Determination of the biaxial strain in the (100) plane at which Ca2GeO4 (I4/mmm) attains a specified band gap

This entry determines, by calculations with r2SCAN in VASP, the biaxial strain in the (100) plane that brings the band gap of Ca2GeO4 (I4/mmm) to 3.86 eV within 0.02 eV. Calculations are available at the following settings only: -0.75, 0, +0.75 and +1.5 %.

At -0.75 %, the starting point, the result is 4.03 eV. At the extreme setting used first, the value was too high. This leaves only the settings on one side to be tried. The run at +0.75 % gives 3.81 eV. The target lies between the results at -0.75 % and +0.75 %, so the next run is at 0 %, between them. It gives 3.92 eV. No available setting meets the target. Settings 0 % and +0.75 % are adjacent and bracket 3.86 eV, yet both miss it by more than the tolerance. The nearer result, 3.81 eV, comes from +0.75 %, and a straight line between the two results crosses the target at roughly +0.41 %.